### Target shortest interatomic distance for Pt (fcc): a search over the shear strain ε_xy

The aim here is to find the shear strain ε_xy that gives Pt (fcc) a shortest interatomic distance of 2.714 Å within 0.003 Å. All calculations were done with PBEsol in the unnamed code. Only 0, +0.29, +0.57, +0.86, +1.14, +1.43, +1.71 and +2 % can be used as settings.

Starting at +0.86 %, I obtain 2.748 Å. The first result exceeds the target. To find out which way to go, I made a second run at +1.43 % and obtained 2.732 Å.

Drawing a straight line through the two most recent results puts the target at roughly +2.07 %. The nearest setting I can use is +2 %. It gives 2.716 Å. This falls within the tolerance, which ends the search after three runs.